Matching a given maximum zone-centre phonon frequency without LO shift among crystals of four elements

Which of 12 crystals of four elements has a maximum zone-centre phonon frequency without LO shift of 433.84 cm⁻¹, within 20.00 cm⁻¹? To answer this, the maximum zone-centre phonon frequency without LO shift is computed for each candidate in turn, with GFN1-xTB in tblite. The table below lists the bulk modulus of each candidate as obtained in earlier calculations.

```
candidate          bulk modulus (GPa)
B5SbAs2P2 (R3m)                 150.7
W2Mo2SeS7 (Cm)                   58.0
Al2GaAs2P (I-4m2)                64.8
ZrSi3Ge3C (P3m1)                 87.8
AlGa3InP5 (R3m)                  70.8
Ga2In3AsN6 (P3m1)                83.7
HfTi3C3N (R3m)                  230.8
Al2Ga4As5P (Cm)                  57.9
Ga4SbAsP2 (Amm2)                 62.5
Al5GaAs3P3 (Cm)                  67.3
Si3Ge3PbC (P3m1)                 82.4
Al5AsP3N (Imm2)                  72.2
```

In selecting candidates, use was made of the observation that crystals of four elements with a higher bulk modulus mostly have a higher maximum zone-centre phonon frequency without LO shift, according to earlier results.

For the first candidate, Al2Ga4As5P, the maximum zone-centre phonon frequency without LO shift comes out as 388.10 cm⁻¹. The result lies below the target, so AlGa3InP5, whose bulk modulus is higher at 70.8 GPa, is calculated next. It yields 395.85 cm⁻¹. A straight line through the last two results puts the target at a bulk modulus of about 134.0 GPa. Of the remaining candidates, B5SbAs2P2 comes nearest, with 150.7 GPa, and gives 782.67 cm⁻¹. A linear estimate from the last two results places the target near a bulk modulus of 78.6 GPa. The closest remaining candidate is Si3Ge3PbC (82.4 GPa), which gives 737.21 cm⁻¹. The value exceeds the target. The next candidate therefore has a lower bulk modulus: Al5AsP3N, at 72.2 GPa, which gives 437.76 cm⁻¹. Its value lies within the tolerance, and it is thus the crystal sought.